I look for a substitution energy of 0.49 eV, within 0.06 eV, among 16 arsenic-doped crystals that contain silicon. The calculations are done with SevenNet-l3i5 in SevenNet, one crystal at a time.

I start from the distance to the site's neighbours of the candidates, which is known from earlier calculations:

| candidate | crystal structure | defect | mean distance to neighbours (Å) |
|---|---|---|---|
| CoNi3Si2 | Pmc2_1 | As-doped, cell of 24 atoms | 2.445 |
| Si6Ge3Sn2C | P1 | As-doped, cell of 48 atoms | 2.574 |
| SiGe | P2_1/m | As-doped, −1.2% biaxial strain in the (001) plane, cell of 32 atoms | 2.508 |
| Si | diamond | As-doped, cell of 32 atoms | 2.470 |
| TiPt3Si4 | Pm | As-doped, cell of 32 atoms | 2.705 |
| TiTaSi4 | Amm2 | As-doped, cell of 30 atoms | 2.683 |
| CoNi3Si8 | Pmmm | As-doped, cell of 24 atoms | 2.358 |
| TiSiC2 | P3m1 | As-doped, −1.5% biaxial strain in the (0001) plane, cell of 32 atoms | 2.350 |
| Si3Sn | P-4m2 | As-doped, cell of 32 atoms | 2.480 |
| TiCoSi | P-62m | As-doped, cell of 27 atoms | 2.527 |
| Si3Ge7 | R3m | As-doped, cell of 30 atoms | 2.545 |
| Ni2MoSi3 | R3m | As-doped, cell of 24 atoms | 2.291 |
| SiGe2Sn | I-42d | As-doped, cell of 32 atoms | 2.597 |
| SiGe2 | P3m1 | As-doped, +4.5% biaxial strain in the (0001) plane, cell of 24 atoms | 2.572 |
| SiO2 | C2 | As-doped, cell of 24 atoms | 2.314 |
| Si14GeC | P-42m | As-doped, cell of 32 atoms | 2.416 |

Earlier results tell me that, for arsenic-doped crystals that contain silicon, the substitution energy mostly goes down when the distance to the site's neighbours goes up. This guides which candidate I try next. Starting with As-doped CoNi3Si2, I get 1.05 eV. Too high, then. I move to As-doped SiGe, whose distance to the site's neighbours is larger at 2.508 Å, and get 0.27 eV. A straight line through the last two results puts the target at a distance to the site's neighbours of about 2.490 Å. Of the crystals left, As-doped Si3Sn comes nearest, at 2.480 Å, and it gives 0.06 eV. This goes against the rule of thumb: As-doped Si3Sn takes me further from the target. So the distance to the site's neighbours is not the whole story, and I keep going. Since the value lies below the target, I choose a crystal with a smaller distance to the site's neighbours. This is As-doped Si (2.470 Å), which gives 0.54 eV. That is within the tolerance, so this is the crystal I was looking for.